### Matching a required mean nearest-neighbour distance within crystals that contain potassium

This entry searches 10 crystals that contain potassium for a mean nearest-neighbour distance of 2.65 Å within 0.05 Å, calculating one candidate at a time by PBEsol in GPAW. For every candidate I already have the mean atomic mass, as the following table shows.

```
candidate             mean atomic mass (u)
CsK2Na (P4/mmm)                         59
KTiSeO (Pmm2)                           45
KAlRu2O6 (Imm2)                         36
Rb2K2AlGa3H16 (Fmmm)                    21
Cs2KLiCl4 (P4mm)                        57
K2PtF6 (P-3m1)                          43
K2Ca2BiAs (P4mm)                        74
KZnAs (half-Heusler)                    60
K2NiF4 (I4/mmm)                         30
K3Ta2NbO9 (P4/mmm)                      48
```

Earlier results for crystals that contain potassium show that those with a higher mean atomic mass mostly have a larger mean nearest-neighbour distance, and I use this to guide the choice.

Beginning with KAlRu2O6, I get 1.92 Å. The value falls short of the target. Next comes Cs2KLiCl4, with a higher mean atomic mass of 57 u, and it gives 2.83 Å. From the last two results, a straight line points to a mean atomic mass of about 53 u. I take K3Ta2NbO9, whose mean atomic mass of 48 u is the closest remaining, and get 2.16 Å. After three runs, I have not found a suitable crystal. The results and the search rule place the mean atomic mass of the wanted crystal between 48 u and 57 u, and no candidate left untried lies in that interval. The nearest value I obtained was 2.83 Å, for Cs2KLiCl4.